## A target longitudinal speed of sound among crystals that contain selenium

This search looks through 15 crystals that contain selenium for a longitudinal speed of sound of 6.069 km/s, within 0.100 km/s. I ran PBE+D3(BJ) calculations in the unnamed code for one candidate after another.

From earlier calculations I already have the volume per atom for every candidate, as shown in the following table.

| candidate | structure | volume per atom (Å³) |
|---|---|---|
| TaSe2 | Pa-3 | 21.10 |
| FeSe2 | Pa-3 | 15.54 |
| PtTeSe | P3m1 | 21.81 |
| RuSe2 | Pa-3 | 17.44 |
| FeSe2 | Pnnm | 16.09 |
| HgSe | zinc blende | 29.40 |
| PtSe2 | Pa-3 | 19.48 |
| CdSe | wurtzite | 28.56 |
| NaAsSe2 | R-3m | 22.40 |
| NaBiSe2 | R-3m | 26.08 |
| InSe | rock salt | 24.88 |
| HgSe | wurtzite | 29.44 |
| CdSe | NiAs type | 22.91 |
| TeSe3 | P3_121 | 26.49 |
| CdSe | rock salt | 22.58 |

Among crystals that contain selenium, earlier results indicate that a larger volume per atom usually comes with a lower longitudinal speed of sound. This tells me which candidate to try.

My first calculation was for RuSe2. It gave 5.910 km/s. To bring the value up, I picked FeSe2 (Pnnm), with a smaller volume per atom (16.09 Å³), and got 6.008 km/s. That matches the target of 6.069 km/s within the tolerance, so this is the crystal I was after.